For W3MoSi8 (C2/m), we look for the pressure giving a lattice parameter c of 8.43 Å, accepting results within 0.01 Å. The calculations use optB88-vdW in VASP 6.6.1. The permitted settings are fixed at 0, 2, 4 and 8 GPa, and no other values can be requested.

At 0 GPa, the initial run yields 8.53 Å.

At this point the result is too high. It is known that pressure usually shortens the lattice parameters, so the search moves to 2 GPa, obtaining 8.50 Å.

Drawing a straight line through the two most recent points suggests about 6.7 GPa. The closest setting that can be used is 8 GPa, yielding 8.43 Å.

This lies within the tolerance, so the search ends.

The following table records each of the runs in turn, from first to last.

```json
[
  {"pressure (GPa)": 0, "c (Å)": 8.53},
  {"pressure (GPa)": 2, "c (Å)": 8.50},
  {"pressure (GPa)": 8, "c (Å)": 8.43}
]
```